The question here concerns W4Se5S3 (P3m1): for what biaxial strain in the (0001) plane is its volume per atom equal to 19.068 Å³, within 0.060 Å³? I address it with PET-MAD-S 1.6+D3(BJ), as implemented in UPET. The available data are limited to the settings -2, -1, 0, +1 and +2 %.

The run at 0 %, with which I began, gives 19.646 Å³. The value so far is too high. Since stretching a crystal usually gives it more volume, I move to -1 %, which gives 19.345 Å³.

A straight line through the last two runs reaches the target at about -1.9 %. The nearest available setting is -2 %, and there I obtain 19.057 Å³. This lies within the tolerance of the target, so I end the search here, after three runs.